### Matching a required density within a set of crystals of space group Pnma

For 13 crystals of space group Pnma, the aim is to find one with a density of 3.742 g/cm³ (tolerance 0.300 g/cm³). The density was obtained one candidate at a time, using PBE in VASP 6.6.1.

The following table lists the mean atomic mass of the candidates, which is known beforehand.

```
candidate  mean atomic mass (u)
TlPbBr3                     130
BaCl2                        69
MgSnO3                       38
HfPbO3                       87
LiNbO3                       30
Mg2SnS4                      42
Li3NO4                       12
NiReP                        92
Al2O3                        20
ZnPd2                        93
AuAsS                       101
SrHfO3                       63
ZrPtSi                      105
```

Previous results on crystals of space group Pnma were used as a guide. For these, a higher mean atomic mass has mostly been accompanied by a higher density.

The first candidate is ZnPd2, for which a density of 10.391 g/cm³ is obtained. Too high a value is obtained, so the search moves to a lower mean atomic mass. Al2O3, at 20 u, gives 4.027 g/cm³. This crystal meets the tolerance and is the one that was looked for.